Using PBEsol in VASP, I search for the biaxial strain in the (001) plane at which the maximum atomic spin moment of Fe3Co7 (Amm2) equals 2.179 μB, within 0.010 μB. The settings at which I am able to carry out runs are -2, -1, 0, +1 and +2 %.

The first run, at 0 %, gives 2.331 μB. The value is too high. With only one run I cannot tell in which direction to move, so I try -1 % next and obtain 2.271 μB. Fitting a straight line through the two latest runs, I estimate -2.5 %. At -2 %, the closest setting available, the value is 2.173 μB. This result lies within the tolerance of the target value, so no further run is needed.